### Choosing the pressure that gives Tl3AsSe3 (R3m) a wanted band gap

The task is to find the pressure that gives Tl3AsSe3 (R3m) a band gap of 0.78 eV. The result may differ from the target by 0.03 eV. Each run uses G0W0@PBE in VASP 6.6.1. The structures used here were not relaxed with the same method. Their relaxation had been done with r2SCAN. The available settings are limited to 0, 1, 2 and 3 GPa.

We begin with a run at 0 GPa. This gives 1.24 eV.

With the starting setting at the edge of what is available and its result above the target, the search can only proceed in one direction. It moves to 2 GPa, where the calculation returns 0.77 eV.

This value is close enough to 0.78 eV. The search ends after two runs.